# Searching among crystals that contain fluorine for a target band gap

The aim here is to identify, among 10 crystals that contain fluorine, a crystal whose band gap equals 5.3 eV within 0.3 eV. Candidates are calculated one after another with G0W0@PBE in VASP 6.6.1. Relaxation of the crystal structures was carried out in advance with PBEsol. The mean atomic mass of each candidate, already known, is listed in the following table.

| candidate | structure | mean atomic mass (u) |
|---|---|---|
| RbF | rock salt | 52.2 |
| KHgF3 | cubic perovskite | 59.3 |
| RbKAl2F8 | Cmmm | 27.5 |
| MgF2 | fluorite | 20.8 |
| CsKSnF6 | P3m1 | 45.0 |
| BeF2 | fluorite | 15.7 |
| TaNbO4F2 | P4/mmm | 47.0 |
| Cs2IF | P4/mbm | 102.9 |
| ZrNF | P4/nmm | 41.4 |
| RbO3F | R3m | 30.5 |

Previous results for crystals that contain fluorine indicate that the band gap is mostly smaller where the mean atomic mass is higher. This relation informs the selection.

For KHgF3, the first candidate, the calculation yields 2.5 eV. Being too low, this value points to a crystal with a lower mean atomic mass. ZrNF, with 41.4 u, is calculated next and gives 3.2 eV. The result lies below the target. A candidate with a lower mean atomic mass is therefore selected, namely RbKAl2F8, at 27.5 u, and its calculation yields 11.4 eV. To lower the result, the search moves to a higher mean atomic mass, selecting RbO3F (30.5 u). The value obtained is 5.4 eV. With this value, the crystal meets the target of 5.3 eV and the search is complete after four runs.